Our task is to find a crystal. It should have an electron affinity of 3.78 eV, within 0.04 eV. The candidates are 13 films that contain antimony, and we calculate them one by one with WC in GPAW 26.7.0. Before these calculations, the structures were relaxed. The method used for that step was PBEsol.

We already know the band gap for every candidate from earlier calculations. Here they are.

| candidate | crystal structure | film | band gap (eV) |
|---|---|---|---|
| Al2SbP(11-20) | R3m | 4.1 Å | 1.9 |
| GaInBiSb(11-20) | R3m | 9.1 Å | 0.4 |
| Ga3InSbAs3(010) | Cm | 8.3 Å | 0.9 |
| GaBSbAs(11-20) | R3m | 7.7 Å | 0.6 |
| SrCd2SbAs(11-20) | – | 9 Å, As at the surface | 0.5 |
| BiSb(11-20) | R3m | 6.7 Å | 0.2 |
| In3SbAsP(010) | Imm2 | 10.9 Å | 0.5 |
| SrCd2Sb2(11-20) | – | 9 Å, Sb at the surface | 0.7 |
| AlSb(11-20) | wurtzite | 8.7 Å | 1.3 |
| Sb4Te5Se(010) | C2/m | 8.5 Å | 0.6 |
| InSb(110) | zinc blende | 11.5 Å | 0.6 |
| Ga4SbAsN2(11-20) | – | 7 Å, Sb at the surface | 0.6 |
| In3SbPN(11-20) | P3m1 | 4.0 Å | 1.5 |

For films that contain antimony, a larger band gap mostly goes with a smaller electron affinity. Earlier results show this. It helps us pick the next candidate.

The search starts at Ga4SbAsN2(11-20). There the electron affinity is 4.07 eV. The result is above what we want. We turn to Ga3InSbAs3(010), which has a larger band gap of 0.9 eV. Its calculation gives 3.98 eV. By a straight line through the last two points, the target lies near 1.6 eV in band gap. In3SbPN(11-20) (1.5 eV) is nearest and gives 3.52 eV. A linear estimate from the last two results places the target near a band gap of 1.2 eV. The closest remaining candidate is AlSb(11-20), at 1.3 eV, giving 3.66 eV. After four runs, the search has not found the crystal it was looking for. The search rule and the results so far both point to a band gap between 0.9 eV and 1.3 eV. We checked the remaining candidates against this range. None of them falls inside it. For comparison, the closest result was 3.66 eV, for AlSb(11-20).